The aim is to find, among 13 crystals that contain potassium, one with a band gap of 1.849 eV, give or take 0.200 eV. Candidates are calculated one by one with r2SCAN+rVV10 in VASP 6.6.1. Structure relaxation was done separately, with r2SCAN, ahead of the calculations reported here. Already known for all candidates is the mean atomic mass, listed below.

```json
[
  {"candidate": "KCu4Se3", "structure": "P4/mmm", "mean atomic mass (u)": 66.3},
  {"candidate": "K2Al2TeSO2", "structure": "Pmm2", "mean atomic mass (u)": 40.5},
  {"candidate": "KClO3", "structure": "P2_1/m", "mean atomic mass (u)": 24.5},
  {"candidate": "KBrO3", "structure": "R3m", "mean atomic mass (u)": 33.4},
  {"candidate": "KAlRu2O6", "structure": "Imm2", "mean atomic mass (u)": 36.4},
  {"candidate": "KCoF3", "structure": "P4/mmm", "mean atomic mass (u)": 31.0},
  {"candidate": "K2NbSbO6", "structure": "Amm2", "mean atomic mass (u)": 38.9},
  {"candidate": "K2AgSbS4", "structure": "Fddd", "mean atomic mass (u)": 54.5},
  {"candidate": "KNb4O5F", "structure": "P4/mmm", "mean atomic mass (u)": 46.3},
  {"candidate": "KZnBi", "structure": "P4/nmm", "mean atomic mass (u)": 104.5},
  {"candidate": "K2MgNiF6", "structure": "P4/mmm", "mean atomic mass (u)": 27.5},
  {"candidate": "KZnCO3F", "structure": "P-6m2", "mean atomic mass (u)": 26.2},
  {"candidate": "KCdCO3F", "structure": "P-6m2", "mean atomic mass (u)": 32.9}
]
```

Previous results for crystals that contain potassium point to a simple pattern. Where the mean atomic mass is higher, the band gap is mostly smaller, and the search follows that. For the first candidate, KBrO3, the calculated band gap is 4.045 eV. Above target. Next is K2AgSbS4, chosen for its higher mean atomic mass (54.5 u), and it gives 1.920 eV. This is the crystal we were looking for, found after two runs.